### A search for a given maximum gap near the Fermi level among point defects in crystals that contain germanium

Using the unnamed code with HSE06, candidates from 10 point defects in crystals that contain germanium are calculated one by one until the maximum gap near the Fermi level matches 4.058 eV within 0.100 eV.

Known from earlier calculations, the distance to the site's neighbours of each candidate is given in the following table.

| candidate | crystal structure | defect | mean distance to neighbours (Å) |
|---|---|---|---|
| Ag2GeTeS2 | Imm2 | 25% Cd | 2.648 |
| CdGeAs2 | I-42d | In-doped, cell of 40 atoms | 2.668 |
| GeS2 | I-42d | In-doped, cell of 48 atoms | 2.458 |
| CdGeP2 | I-42d | Cl-doped, cell of 32 atoms | 2.777 |
| In2GeTe | I-42d | Sn-doped, cell of 32 atoms | 2.764 |
| MgGeN2 | Pna2_1 | As-doped, cell of 32 atoms | 2.363 |
| CdAg2GeTe4 | I-42m | Sn-doped, cell of 32 atoms | 2.767 |
| In2Ge2O7 | C2/m | Si-doped, cell of 33 atoms | 1.636 |
| ZnCu2GeS4 | I-42m | 12.5% Cl | 2.555 |
| ZnAg2GeTe4 | I-4 | Si-doped, cell of 32 atoms | 2.536 |

Earlier results for point defects in crystals that contain germanium show that those with a larger distance to the site's neighbours mostly have a smaller maximum gap near the Fermi level, and this guides the choice.

Starting with ZnCu2GeS4 with 12.5% Cl, the result is 0.529 eV. The result is too low, so the search moves to a smaller distance to the site's neighbours. For Si-doped In2Ge2O7, with 1.636 Å, the value is 4.020 eV. Since the result lies within the tolerance, the search is over and this crystal is the one sought.